### Searching crystals that contain vanadium for a chosen density

We search among 9 crystals that contain vanadium for one with a density of 7.61 g/cm³ within 0.20 g/cm³, computing one candidate after the other with SevenNet-l3i5 in SevenNet.

For each candidate, the mean atomic mass is already known:

```
candidate	mean atomic mass (u)
Li5V4O8 (F-43m)	21.6
VNi3N (Pm-3m)	48.2
Li2V3MnO8 (R3m)	25.0
V2Mn2SiGe (P4mm)	52.1
Ta2VWP4 (P3m1)	90.1
V6AlP (Pm-3)	45.5
V8N (P4_2/mnm)	46.8
HfTi2VO8 (Pmmm)	37.8
Zr2HfVN2 (Amm2)	73.3
```

To choose candidates, we use a trend from earlier results: among crystals that contain vanadium, a higher mean atomic mass mostly comes with a higher density.

A first calculation for Li2V3MnO8 yields 3.81 g/cm³. The result falls short of the target. Next comes Zr2HfVN2, whose mean atomic mass is higher at 73.3 u, and it yields 8.36 g/cm³. We need a lower mean atomic mass and take VNi3N, with 48.2 u. It returns 7.73 g/cm³. This meets the target 7.61 g/cm³, so this crystal is the one we look for. The search ends after three runs.